Finding the biaxial strain in the (0001) plane that gives MgZn4S5 (R3m) a desired density

For MgZn4S5 (R3m), the biaxial strain in the (0001) plane is sought at which its density comes to 3.812 g/cm³, within 0.010 g/cm³, by means of LDA calculations performed with VASP. Calculations are available only at 0, +1, +2 and +3 %, so the answer can be given only in terms of these settings.

Starting at 0 %, the first run returns 3.844 g/cm³.

The value obtained so far is too high, and since stretching a crystal usually lowers its density, the next run was placed at +1 %, which gave 3.795 g/cm³.

The search ends without a setting that meets the tolerance. The target of 3.812 g/cm³ lies between the results at the neighbouring settings 0 % and +1 %, yet neither comes close enough, the nearer being +1 % with 3.795 g/cm³. A straight line between the two results would reach the target at about +0.7 %.